We look for the strain along [11-20] under uniaxial stress at which In4Te2SeS (P3m1) has a volume per atom of 31.063 Å³. A difference of 0.010 Å³ is allowed. The runs use PBE+D3(BJ) in GPAW 26.7.0. We can only run the calculation at -1, -0.5, 0, +0.5 and +1 %. No other settings are available.

We start at 0 %. The result is 31.094 Å³. With the value too high, and knowing that stretching a crystal usually gives it more volume, we choose -1 %. This run gives 30.964 Å³. Since the target falls between the results at -1 % and 0 %, we go to -0.5 %. There we obtain 31.030 Å³. There is no setting between -0.5 % and 0 %. The target, 31.063 Å³, falls between their results, but neither is close enough. The best we can do is 0 %, which gives 31.094 Å³. If the value changed linearly between the two, it would reach the target at about -0.24 %.